For Ge2SeS (Pmc2_1), the biaxial strain in the (001) plane that gives a density of 4.863 g/cm³ within 0.010 g/cm³ is determined with rev-vdW-DF2, using Quantum ESPRESSO. No settings other than -1.2, 0, +1.2 and +2.4 % can be used for runs.

The initial calculation is performed at 0 % and yields 4.773 g/cm³.

Because stretching a crystal usually lowers its density, and the value so far is too low, the search was moved to -1.2 %. A value of 4.869 g/cm³ was found.

This lies within the tolerance of the target, and the search is stopped here.